Among 8 crystals of two elements, we looked for an effective hole mass of 0.655 mₑ to within 0.080 mₑ, calculating one candidate at a time with r2SCAN+D3(BJ) in GPAW 26.7.0. The crystal structures had been relaxed with r2SCAN before these calculations. The band gap of each candidate was already known from earlier calculations and is listed below.

```
candidate	band gap (eV)
Cs2S3 (Cmc2_1)	1.66
Li2S (Pn-3m)	3.39
Ag2S (Pn-3m)	1.92
K3Bi (Fm-3m)	0.75
Li2S3 (Cmc2_1)	1.79
Cu2S (Pn-3m)	1.66
BiCl3 (P6_3/m)	3.43
K3Sb (Fm-3m)	1.33
```

For crystals of two elements, earlier results indicated that the effective hole mass is mostly larger where the band gap is larger. The choice was guided by this.

A first calculation for Li2S3 gave 1.334 mₑ.

This was too high, so a crystal with a smaller band gap came next: K3Sb, whose band gap is 1.33 eV. It gave 0.611 mₑ.

That matched the target of 0.655 mₑ, and no further crystals were checked.